We searched for the biaxial strain in the (100) plane at which the minimum direct gap of PbZrO3 (Amm2) equals 3.36 eV to within 0.02 eV. All runs used r2SCAN as implemented in VASP. All structures were first relaxed with PBEsol, a method other than the one used here. Runs can be performed at -3, -1.5, 0, +1.5 and +3 %, and at no other setting.

The initial run at +3 % resulted in 3.47 eV.

Starting at the limit of the range, the first run gave too high a value. The remaining settings all lie on one side of it. Of these, +1.5 % comes next. Its run gives 3.42 eV.

A straight line through the last two runs reaches the target at about -0.3 %. The nearest available setting is 0 %, which gave 3.36 eV.

The run at 0 % gave 3.36 eV, which meets the target of 3.36 eV. The search took three runs.